### Tuning the minimum direct gap of SiGe (P3m1) by pressure

The question is which pressure brings the minimum direct gap of SiGe (P3m1) to 1.240 eV, with a tolerance of 0.010 eV. It is answered with r2SCAN calculations in the unnamed code. No runs can be made at settings other than 0, 1.5, 3, 4.5 and 6 GPa.

A first run at 4.5 GPa yields 1.194 eV. A second run at 1.5 GPa is needed to establish the direction, since the first value is too low. It gives 1.088 eV. The linear estimate from the last two runs is about 5.8 GPa. The closest setting that can be run is 6 GPa, and it gives 1.242 eV. This run is within the tolerance. No further settings are tried.